Goal: a density of 11.16 g/cm³ for WSiGe (I4mm), within 0.03 g/cm³, by adjusting the pressure. Calculations: PBEsol, SIESTA. The only settings available for runs are 0, 3, 6 and 12 GPa.

At 6 GPa the result is 11.33 g/cm³.

The result so far is too high. Since pressure raises the density, I moved to 0 GPa, which gives 11.03 g/cm³.

Drawing a straight line through the last two results puts the target near 2.6 GPa. So next is 3 GPa, giving 11.18 g/cm³.

This meets the target of 11.16 g/cm³ within the tolerance, and I stopped after three runs.